The task: find the biaxial strain in the (0001) plane that gives In2Ni3Au (P6/mmm) a volume per atom of 16.479 Å³, within 0.030 Å³. We use TPSS in VASP 6.6.1. Only the settings -2.4, -1.6, -0.8 and 0 % are available for a run, and the search stays within them.

A first run at 0 % returns 16.637 Å³. The current result is too high. Since stretching a crystal usually gives it more volume, the next run moves to −0.8 %, which gives 16.461 Å³. This lies within the tolerance, so the search stops after two runs. An interpolation between the runs places exactly 16.479 Å³ at about −0.718 %.